Runs with PBEsol in GPAW are used to find the pressure at which In3Ni2 (P-3m1) reaches a lattice parameter a of 4.30 Å. A deviation of up to 0.01 Å is accepted. The runs are limited to 0, 4, 8 and 16 GPa.

The first run, at 0 GPa, gives 4.34 Å.

The value so far is too high. We know that pressure usually shortens the lattice parameters. This points to 4 GPa as the next setting. It gives 4.29 Å. This is close enough to the target of 4.30 Å. The search is complete.